The question is at which biaxial strain in the (001) plane the volume per atom of FeCoB (Ima2) reaches 8.627 Å³, within 0.030 Å³. Calculations with MACE-MPA-0 in MACE 0.3.16 are used to answer it. Calculations are available only at -1.5, 0, +1.5 and +3 %.

At 0 %, the first calculation gives 8.792 Å³.

Because stretching a crystal usually gives it more volume, the search can respond to a value that is too high in a definite way. It continues with -1.5 %. That run gives 8.613 Å³.

The target of 8.627 Å³ is thus met within the tolerance. The search ends after two runs.